Selecting from films that contain magnesium by surface energy

We look among 12 films that contain magnesium for one with a surface energy of 1.18 J/m², within 0.05 J/m². The surface energy is calculated for one candidate at a time, with SevenNet-l3i5 in SevenNet.

The mean nearest-neighbour distance of the candidates, from earlier calculations, is listed below.

<table>
<tr><th>candidate</th><th>crystal structure</th><th>film</th><th>mean nearest-neighbour distance (Å)</th></tr>
<tr><td>MgBe3O4(010)</td><td>Cm</td><td>5.7 Å</td><td>1.6164</td></tr>
<tr><td>MgB2(10-11)</td><td>P6/mmm</td><td>8.5 Å</td><td>1.9194</td></tr>
<tr><td>Mg2PCl(11-20)</td><td>P3m1</td><td>9.9 Å</td><td>2.4656</td></tr>
<tr><td>MgZn3O4(11-20)</td><td>P3m1</td><td>6.5 Å</td><td>1.9305</td></tr>
<tr><td>Mg2TeS(010)</td><td>Cm</td><td>6.5 Å</td><td>2.5101</td></tr>
<tr><td>Mg5ZnO6(100)</td><td>C2/m</td><td>12.8 Å</td><td>2.1195</td></tr>
<tr><td>Mg2SnO4(100)</td><td>Pbam</td><td>7.8 Å</td><td>2.0103</td></tr>
<tr><td>MgCdS2(110)</td><td>P4/mmm</td><td>13.3 Å</td><td>2.6360</td></tr>
<tr><td>MgZn2O3(010)</td><td>Imm2</td><td>9.8 Å</td><td>1.9492</td></tr>
<tr><td>MgAlInO4(11-20)</td><td>R3m</td><td>5.0 Å</td><td>1.9155</td></tr>
<tr><td>MgZn2Cd2Te5(010)</td><td>Imm2</td><td>6.7 Å</td><td>2.7202</td></tr>
<tr><td>La2MgMnO6(11-20)</td><td>R-3</td><td>11.0 Å</td><td>2.0173</td></tr>
</table>

For films that contain magnesium, mean nearest-neighbour distance and surface energy mostly move in opposite directions in earlier results. A larger mean nearest-neighbour distance therefore suggests a lower surface energy. The search begins with MgZn3O4(11-20), which gives 0.99 J/m². Below the target, the search moves to a smaller mean nearest-neighbour distance and takes MgAlInO4(11-20) (1.9155 Å). This gives 1.20 J/m². The tolerance is met. The search is complete after two runs.